We look for the biaxial strain in the (010) plane that brings the minimum optical phonon frequency of WMo (Cmmm) to 132 cm⁻¹. A deviation of 1 cm⁻¹ is allowed. The method is PBE, in VASP 6.6.1. We can run the calculation at -1.5, -0.75, 0, +0.75 and +1.5 % only.

The calculation at 0 % comes first. It gives 138 cm⁻¹. This is too high. One run does not show which way to go. So a second run is made at -1.5 %. It gives 152 cm⁻¹.

A linear estimate from the last two runs gives about +0.64 %. The closest setting we can use is +0.75 %. The result is 132 cm⁻¹. This is within the tolerance of the target value. We stop here after three runs.